### Finding the biaxial strain in the (10-10) plane at which Li2TaNbO6 (R-3) reaches a target strain normal to the plane

At which biaxial strain in the (10-10) plane does the strain normal to the plane of Li2TaNbO6 (R-3) reach 1.01 %, within 0.10 %? We answer this with MACE-MPA-0 calculations in MACE. In this exercise, calculations are limited to -2, -1, +1 and +2 %.

We start at -2 % and get 1.31 %. At this point the result is too high, and a crystal that is stretched in a plane usually gets thinner across it. The search therefore continues with +1 %, which yields -0.59 %.

One of the runs at -2 % and +1 % is above the target and the other below, so we go to -1 % in between. The result is 0.63 %. The search ends without a match. The target of 1.01 % lies between the results for -2 % and -1 %, which are neighbours among the available settings, and both miss the tolerance. Of the two, -2 % comes closest with 1.31 %. Drawing a straight line between them puts the target at about -1.6 %.